# Strain along [100] under uniaxial stress as a control on the volume per atom of Li3PO4 (Pmn2_1)

The target is a volume per atom of 9.56 Å³ for Li3PO4 (Pmn2_1), within 0.01 Å³. We calculate with PBEsol in ABINIT to locate the strain along [100] under uniaxial stress that gives it. Runs are available at -3, -2, -1 and 0 % and at no other setting.

A first calculation at 0 % gives 9.61 Å³. With the value too high, the study turns to the side that the physics favours, because stretching a crystal usually gives it more volume. It runs -2 % and obtains 9.52 Å³. The last two runs define a straight line that hits the target at about -1.1 %. We calculate at the nearest available setting, -1 %, which gives 9.56 Å³. This falls inside the tolerance, and no further run is needed.